# Searching films that contain aluminium for a target ionisation energy

The task is to find which of 12 films that contain aluminium has an ionisation energy of 4.955 eV, within 0.100 eV. The ionisation energy is computed with LDA in SIESTA, one candidate at a time. Before these calculations, all structures had been relaxed with PBEsol.

For each candidate we already have the band gap from previous calculations, as listed here:

<table>
<tr><th>candidate</th><th>crystal structure</th><th>film</th><th>band gap (eV)</th></tr>
<tr><td>AlBAsN(11-20)</td><td>R3m</td><td>4.9 Å</td><td>0.3</td></tr>
<tr><td>InAlN2(100)</td><td>Pna2_1</td><td>8.6 Å</td><td>1.1</td></tr>
<tr><td>AlPO4(001)</td><td>P2_1</td><td>4.5 Å</td><td>5.7</td></tr>
<tr><td>AlGaAsN(11-20)</td><td>P3m1</td><td>10.6 Å</td><td>0.3</td></tr>
<tr><td>MgAlGaO4(11-20)</td><td>R3m</td><td>7.9 Å</td><td>2.5</td></tr>
<tr><td>AlBN2(010)</td><td>Cm</td><td>6.8 Å</td><td>1.9</td></tr>
<tr><td>TaAlO4(100)</td><td>C2/m</td><td>5.8 Å</td><td>4.2</td></tr>
<tr><td>Al2AsP(11-20)</td><td>R3m</td><td>9.9 Å</td><td>0.8</td></tr>
<tr><td>AlGa4P5(11-20)</td><td>R3m</td><td>3.8 Å</td><td>1.8</td></tr>
<tr><td>Al2Ga2GeO8(001)</td><td>C2/m</td><td>7.6 Å</td><td>1.2</td></tr>
<tr><td>GaAlN2(110)</td><td>P4/mmm</td><td>18.6 Å</td><td>0.6</td></tr>
<tr><td>Al5As4P(100)</td><td>I-4m2</td><td>4.0 Å</td><td>1.9</td></tr>
</table>

Earlier results for films that contain aluminium show that those with a larger band gap mostly have a higher ionisation energy. We use this to guide the choice of the next candidate. The calculation for AlPO4(001), our first candidate, returns 8.523 eV. To bring the value down toward the target, we try a smaller band gap. InAlN2(100), at 1.1 eV, gives 5.570 eV. Too high. We move to a crystal with a smaller band gap, namely AlBAsN(11-20) (0.3 eV), which gives 5.021 eV. That result is within the tolerance, so this crystal is the one sought.